Biaxial strain in the (001) plane and the density of Ba2TaFeO6 (P4/mmm)

We search for the biaxial strain in the (001) plane that brings the density of Ba2TaFeO6 (P4/mmm) to 7.23 g/cm³ within 0.01 g/cm³, using GAM in VASP 6.6.1. We can run calculations only at -1.6, -0.8, 0, +0.8 and +1.6 %.

The first run, at 0 %, gives 7.14 g/cm³. The current result is too low, and stretching a crystal usually lowers its density. The search therefore tries -1.6 % next and obtains 7.23 g/cm³. That meets the target of 7.23 g/cm³ within the tolerance, and the search stops.